Using MS2 in GPAW, we searched for the pressure at which the band gap of Cs2AgSbCl6 (Fm-3m) came to 1.33 eV, within 0.02 eV. All crystals had first been relaxed with r2SCAN, and these structures were then used for the calculations. Calculations could be done only for the settings 0, 2, 4 and 6 GPa, and no values between or beyond these were available.

The search began at 0 GPa, with a result of 1.45 eV. With the first result too high at the outermost setting, only one direction was left to search. I then ran 4 GPa, and it gave 1.21 eV. A linear estimate based on the last two runs gave about 2.0 GPa. The run at the nearest available setting, 2 GPa, gave 1.32 eV. This met the target of 1.33 eV within the tolerance, so the search was complete.